To see where the minimum optical phonon frequency of LiInO (P4/mmm) comes to 74.98 cm⁻¹ within 0.70 cm⁻¹, I varied the biaxial strain in the (001) plane and calculated each case with PBEsol in VASP 6.6.1. Of all the settings, only 0, +0.5, +1 and +1.5 % are open to me for runs.

My first run, at 0 %, gave 84.39 cm⁻¹.

The value from my first run was too high, and that run had used the last setting available in that direction. That left one side only, so I tried +1 % and got 74.81 cm⁻¹.

This meets the target of 74.98 cm⁻¹ within the tolerance, and I ended the search after two runs.

From an interpolation between the runs, I'd put the point of exactly 74.98 cm⁻¹ at roughly +0.982 %.